Calculations with PET-OMAD-S in UPET are used to find out at which share of Ge replaced by Si the maximum zone-centre vibration frequency of SrGaGeH (P3m1) equals 1130 cm⁻¹, to within 2 cm⁻¹. The set of settings for which runs can be carried out is fixed to 0, 33.3, 66.7 and 100 %.

The search starts at 66.7 %, where the result is 1107 cm⁻¹.

This is below the target, and a single run does not show which way to move, so a second run is made at 0 %. It gives 1131 cm⁻¹. With this result inside the tolerance, the workflow stops, having used two runs in total.